For InP (wurtzite), the mean nearest-neighbour distance depends on the biaxial strain in the (10-10) plane. We look for the setting that gives 2.579 Å, within 0.002 Å, using GFN1-xTB in tblite. Only a fixed set of settings can be run: -2.4, -1.6, -0.8 and 0 %.

A first calculation at 0 % gives 2.588 Å.

Here the result is too high. Since stretching a crystal usually moves its atoms apart, we can tell where to look rather than guess. The next run uses -0.8 %, and it yields 2.580 Å.

At -0.8 % we obtain 2.580 Å, and the target is met. In total the search took two runs.